**Target volume per atom of Al2GaAs3 (Imm2) and the corresponding pressure**

We require the pressure that brings the volume per atom of Al2GaAs3 (Imm2) to 22.0 Å³ (tolerance 0.1 Å³). Runs were made with GPAW at the LDA level. For this study, calculations are possible at 0, 1.5, 3, 4.5 and 6 GPa and at no other setting.

A first calculation at 0 GPa yields 22.4 Å³. The value so far is too high. Since pressure lowers the volume per atom, the next setting is 1.5 GPa, on the side this indicates. It gives 22.0 Å³. This meets the target of 22.0 Å³ within tolerance. The search is complete after two runs.